We sought the thickness of a hydrogen-capped film with (0001) faces at which the electron affinity of Si (P6_3/mmc) reaches 3.90 eV within 0.02 eV, using PBEsol calculations in Quantum ESPRESSO. Calculations are available only at the following settings: 6.3, 9.5, 12.6 and 15.8 Å.

At 15.8 Å, the calculation gives 3.95 eV. Since the initial calculation was performed at the extreme setting and already exceeded the target, the search could continue in one direction only. The setting 12.6 Å was examined next and yielded 3.90 eV. With the target of 3.90 eV reproduced within the tolerance, the search is complete.